To find the share of Ag replaced by Au that gives Ag (fcc) a Young's modulus of 71.8 GPa (within 2.0 GPa), I ran a series of LDA calculations in Quantum ESPRESSO. The set of settings is fixed at 0, 25, 50, 75 and 100 %, and runs outside that set are not possible.

At 50 % the result is 104.3 GPa.
Too high so far. To see which way the value moves, a second run at 100 % is needed, and it gives 70.5 GPa.
That falls within the tolerance around the target, which ends the search.
Exactly 71.8 GPa would lie at about 98.1 %, judging by interpolation between the runs.